Control of the Fermi velocity of TiN (rock salt) by the biaxial strain in the (001) plane

The Fermi velocity of TiN (rock salt) should reach 7.06 ×10⁵ m/s, within 0.01 ×10⁵ m/s. The biaxial strain in the (001) plane needed for this is found from PBE+D3(BJ)-ATM calculations in the unnamed code. Calculations are available only at the following settings: -0.75, 0, +0.75 and +1.5 %.

At 0 %, the first run yields 7.17 ×10⁵ m/s.
The value is too high. With only one run the direction is unknown, so a second run follows at +0.75 %, giving 7.06 ×10⁵ m/s.
The target of 7.06 ×10⁵ m/s is thus met within the tolerance, and the search stops here.